# Searching films that contain indium for a target ionisation energy

We look for a crystal with an ionisation energy of 5.71 eV, give or take 0.07 eV, among 11 films that contain indium. Each candidate is calculated in turn with r2SCAN in VASP 6.6.1. Structural relaxation was done beforehand with PBE.

We start from results that are already available. Earlier calculations give the following values of band gap for the candidates.

```
candidate          crystal structure                    film  band gap (eV)
AlIn2Sb2As(11-20)               P3m1                   9.0 Å          1.165
In2SbAs(11-20)                  P3m1                   9.0 Å          1.156
AgInTe2(110)                   I-42d                   4.6 Å          1.819
In2SbP(110)                        –   9 Å, P at the surface          0.664
La2YSc2InN6(010)                   –  7 Å, La at the surface          0.625
AlIn2AsP2(100)                  Imm2                   4.2 Å          2.199
GaIn2Sb3(100)                  I-4m2                   9.2 Å          0.705
Sc3Al2InN6(11-20)                  –  9 Å, In at the surface          0.675
Ga2In3P5(100)                  I-4m2                   6.1 Å          0.716
Al2InSb3(11-20)                 P3m1                   9.0 Å          1.062
AlIn2As3(11-20)                 P3m1                   8.5 Å          1.410
```

Among films that contain indium, a larger band gap mostly goes with a higher ionisation energy, according to earlier results. This guided which candidate to try next.

The search begins with Al2InSb3(11-20). Its ionisation energy is 5.01 eV. To bring the value up, we take AlIn2As3(11-20), which has a larger band gap (1.410 eV). This gives 5.33 eV. A straight-line estimate through the latest two results gives a band gap of about 1.823 eV. Of the candidates not yet calculated, AgInTe2(110) lies nearest, at 1.819 eV, and yields 5.63 eV. Since the value is too low, the next choice is AlIn2AsP2(100), with a larger band gap of 2.199 eV. Its result is 5.75 eV. This is within the tolerance of the target value, so this crystal is the one we wanted and no further candidates need to be checked.